The goal is a minimum direct gap of 1.267 eV for Si3Ge (R3m), within 0.020 eV. The setting varied is the strain along [0001] under uniaxial stress. Calculations use PBE in SIESTA. The calculations start from structures that had already been relaxed with PBEsol. Runs are possible only at the following settings: -2.4, -1.2, 0, +1.2 and +2.4 %.

The starting setting is +1.2 %. The calculated value there is 1.220 eV. The result lies below the target. The direction of change is not yet known. The next run, at +2.4 %, gives 1.276 eV. The target of 1.267 eV is reached within the tolerance. The search stops after two runs. From the runs, the setting for exactly 1.267 eV is estimated at about +2.21 % by interpolation.